Which of 12 crystals that contain niobium has a formation energy of -0.8767 eV/atom, within 0.1000 eV/atom? I calculate the formation energy with r2SCAN+rVV10 in the unnamed plane-wave code, one candidate at a time.

Earlier calculations provide the mean nearest-neighbour distance for each candidate, as follows.

```
candidate           mean nearest-neighbour distance (Å)
TaNbRu3W (P4mm)                                   2.668
HfNb3O8 (Imm2)                                    2.004
NbSnS4 (P-3m1)                                    2.521
NbW3Te4Se4 (P3m1)                                 2.617
Sr3CaNb2O9 (P-3m1)                                2.129
NbWSe4 (P-6m2)                                    2.565
NbWS4 (P-6m2)                                     2.440
Sr3Ta2NbO9 (P-3m1)                                2.164
Nb2Cr3Mo (R-3m)                                   2.621
NbAlO4 (Pbcn)                                     1.880
NbWTe4 (P-6m2)                                    2.762
YNbO4 (P2_1)                                      2.017
```

My choice was guided by earlier results for crystals that contain niobium. In these, a larger mean nearest-neighbour distance mostly comes with a higher formation energy.

I start with NbW3Te4Se4, whose formation energy comes out at -0.4139 eV/atom. The result is too high. I move to a smaller mean nearest-neighbour distance and try NbSnS4 (2.521 Å), which gives -0.8926 eV/atom. This is the crystal I was looking for.